The minimum direct gap of CdTe (zinc blende) depends on the thickness of a film with (110) faces. The setting at which it reaches 1.49 eV, within 0.02 eV, is located here by calculations with RPBE in VASP. All structures used here were first relaxed with PBE. Calculations can be performed only at the following settings: 4.7, 7, 9.3 and 11.7 Å.

The initial run is made at 11.7 Å. It gives 1.36 eV. The search began at a setting at the edge of the range, where the value proved too low. This leaves settings on a single side, of which 7 Å comes next. Its result is 1.55 eV. Since the results at 7 Å and 11.7 Å lie on either side of the target, a setting between them, 9.3 Å, is chosen next. The value obtained is 1.49 eV. This result agrees with the target of 1.49 eV within the tolerance, and the search ends after three runs.